Finding the pressure that gives Cs2CdSeSO6 (R3m) the wanted density

At which pressure does the density of Cs2CdSeSO6 (R3m) reach 4.91 g/cm³, within 0.02 g/cm³? I ran LAK calculations in VASP to find out. The runs are limited to the following settings: 0, 1.5, 3 and 4.5 GPa.

Starting point 0 GPa, result 4.77 g/cm³.
Pressure raises the density. Given that the value is too low, 1.5 GPa is the sensible next setting, and it gives 4.92 g/cm³.
That meets the target of 4.91 g/cm³ within the tolerance. The search is finished.